Using HSE06@PBE in GPAW, we look for the strain along [010] under uniaxial stress that brings the minimum direct gap of GeSn3O8 (P2) to 3.04 eV, within 0.01 eV. The crystal structures were relaxed beforehand with PBEsol, a different method from the one used for these calculations. You may choose only among -1, 0, +1 and +2 %, since no other settings can be run.

We start at −1 %. This gives 3.07 eV.

The first run was made at an extreme setting, and the result was above the target. This leaves settings on one side only. We therefore try 0 % next and obtain 3.04 eV.

With this result close enough to 3.04 eV, the search ends after two runs.